Goal: among 9 crystals that contain molybdenum, one with a volume per atom of 12.7 Å³, within 0.4 Å³. I run PBEsol in GPAW on the candidates one after the other.

For each candidate I already have the mean atomic mass:

<table>
<tr><th>candidate</th><th>structure</th><th>mean atomic mass (u)</th></tr>
<tr><td>Ni4Mo</td><td>I4/m</td><td>66</td></tr>
<tr><td>WMo</td><td>CsCl type</td><td>140</td></tr>
<tr><td>TiMoS4</td><td>Cmmm</td><td>45</td></tr>
<tr><td>TiMoSi2</td><td>Pmm2</td><td>50</td></tr>
<tr><td>Al2MoB2</td><td>Imm2</td><td>34</td></tr>
<tr><td>CrMoN2</td><td>P-3m1</td><td>44</td></tr>
<tr><td>HfMoS4</td><td>Cmmm</td><td>67</td></tr>
<tr><td>MoSnPbC</td><td>Pmm2</td><td>108</td></tr>
<tr><td>TiNi2MoSi2</td><td>Pmc2_1</td><td>53</td></tr>
</table>

Earlier results for crystals that contain molybdenum show that those with a higher mean atomic mass mostly have a larger volume per atom. I use this to choose the next candidate.

First run: HfMoS4, with a volume per atom of 20.1 Å³. That is too high, so next is a crystal with a lower mean atomic mass: Al2MoB2, at 34 u. It gives 12.4 Å³. This is within tolerance, so the search ends here after two runs.